Which of 8 crystals that contain gallium has a band gap of 2.418 eV, within 0.100 eV? To find out, I calculated the band gap for one candidate at a time. I used WC in FLEUR MaX-R8.1. Before these calculations, all structures were relaxed with PBEsol. The mean atomic mass is already known for every candidate. It is listed in the table below.

```
candidate,structure,mean atomic mass (u)
GaCu6Sn,Pmm2,71.2
NbGaS4,R-3m,48.5
TaGaNi2,Heusler,92.0
ScAl2GaN4,P3m1,28.1
YSc3GaN5,Cm,36.4
LiGaTe2,I-42d,83.0
GaFe3B,Pm-3m,49.6
YSc3Ga3N7,R3m,37.9
```

We use a trend to guide the search. For crystals that contain gallium, earlier results link a higher mean atomic mass to a smaller band gap in most cases. The search begins with GaFe3B. Its band gap is 0.000 eV. This is too low. The next choice is ScAl2GaN4, which has a lower mean atomic mass of 28.1 u. Its result is 2.907 eV. A linear estimate from the last two results gives a mean atomic mass of about 31.7 u. The closest remaining candidate is YSc3GaN5, at 36.4 u. Its result is 0.415 eV. After three runs, no matching crystal was found. The search rule and the earlier results set the expected mean atomic mass between 28.1 u and 36.4 u. However, no untried candidate has a mean atomic mass in this interval. The nearest result belongs to ScAl2GaN4, with a value of 2.907 eV.